Searching mercury-doped crystals for a target substitution energy

The task is to find, among 9 mercury-doped crystals, a crystal whose substitution energy is 7.1 eV within 0.2 eV. Calculations with PBEsol in VASP treat one candidate after another. Previous calculations supply the following values of distance to the site's neighbours:

```json
[
  {"candidate": "MgTe", "crystal structure": "wurtzite", "defect": "Hg-doped, cell of 36 atoms", "mean distance to neighbours (Å)": 2.8268},
  {"candidate": "Ag2BrCl", "crystal structure": "R-3m", "defect": "Hg-doped, cell of 28 atoms", "mean distance to neighbours (Å)": 2.9953},
  {"candidate": "Al2Ga3InN6", "crystal structure": "P3m1", "defect": "Hg-doped, cell of 36 atoms", "mean distance to neighbours (Å)": 2.2615},
  {"candidate": "AlGa2N3", "crystal structure": "Cmc2_1", "defect": "Hg-doped, cell of 24 atoms", "mean distance to neighbours (Å)": 2.1929},
  {"candidate": "GaInCu2O4", "crystal structure": "P-3m1", "defect": "Hg-doped, cell of 32 atoms", "mean distance to neighbours (Å)": 2.2817},
  {"candidate": "GaCuS2", "crystal structure": "R-3m", "defect": "Hg-doped, cell of 28 atoms", "mean distance to neighbours (Å)": 2.6913},
  {"candidate": "ZnCd3Se4", "crystal structure": "P-43m", "defect": "Hg-doped, cell of 32 atoms", "mean distance to neighbours (Å)": 2.6576},
  {"candidate": "Ga2InCuO4", "crystal structure": "P-6m2", "defect": "Hg-doped, cell of 32 atoms", "mean distance to neighbours (Å)": 2.2338},
  {"candidate": "Al4NiCu", "crystal structure": "P3m1", "defect": "Hg-doped, cell of 24 atoms", "mean distance to neighbours (Å)": 2.6947}
]
```

The choice of candidate follows a pattern seen earlier for mercury-doped crystals. Where the distance to the site's neighbours is larger, the substitution energy is mostly lower.

The first candidate is Hg-doped Al4NiCu, with a substitution energy of 0.9 eV.

To raise the result, we choose Hg-doped AlGa2N3, whose distance to the site's neighbours of 2.1929 Å is smaller. The calculation gives 7.0 eV.

This crystal is therefore the one sought, and the search ends after two runs.